The aim is a volume per atom of 12.947 Å³ for HfRuPb2O6 (Fm-3m), with a tolerance of 0.005 Å³. The required strain along [110] under uniaxial stress is located by a series of PBEsol calculations in VASP. The settings considered here are restricted to 0, +0.75, +1.5 and +2.25 %.

The first run, at 0 %, yields 12.912 Å³.

It is known that stretching a crystal usually gives it more volume. With the current value too low, the calculation was therefore repeated at +0.75 %, which yielded 12.944 Å³. The result is therefore sufficiently close to the target of 12.947 Å³, and no further runs were needed.